# Electron affinity across films with (010) faces: finding a suitable candidate

We look among 11 films with (010) faces for one with an electron affinity of 1.629 eV, to within 0.100 eV. Each candidate is calculated separately with optB88-vdW in CP2K 2026.2. Structural relaxation was done separately, with PBEsol, ahead of the calculations reported here.

From earlier calculations, the band gap of each candidate is already known:

| candidate | crystal structure | film | band gap (eV) |
|---|---|---|---|
| Sc2AlIn2N5(010) | Imm2 | 9.1 Å | 1.1 |
| TiPdSi2(010) | Pmc2_1 | 4.8 Å | 0.2 |
| Ga2Se3(010) | Cc | 5.8 Å | 1.4 |
| MgCd3O4(010) | Amm2 | 13.0 Å | 0.5 |
| Ge2Sb2Te5(010) | Cm | 12.0 Å | 0.3 |
| K4C4S3N4O(010) | – | 13 Å, O at the surface | 4.2 |
| AlBN2(010) | Cm | 6.8 Å | 1.9 |
| K4TeC4S3N4(010) | – | 13 Å, Te at the surface | 3.6 |
| BaH2(010) | Pnma | 10.3 Å | 2.6 |
| MgZn3O4(010) | Cm | 8.1 Å | 1.7 |
| PdSeS(010) | Pca2_1 | 5.7 Å | 0.9 |

We rely on a trend seen earlier for films with (010) faces: where the band gap is larger, the electron affinity is mostly smaller. This helps decide which candidate comes next. First up is AlBN2(010), with a calculated electron affinity of 2.972 eV. Since the value is too high, the next choice is K4TeC4S3N4(010), whose band gap of 3.6 eV is larger. It yields 2.088 eV. To bring the value down toward the target, we try a larger band gap. K4C4S3N4O(010), at 4.2 eV, gives 1.676 eV. That result is within the tolerance, so this crystal is the one sought.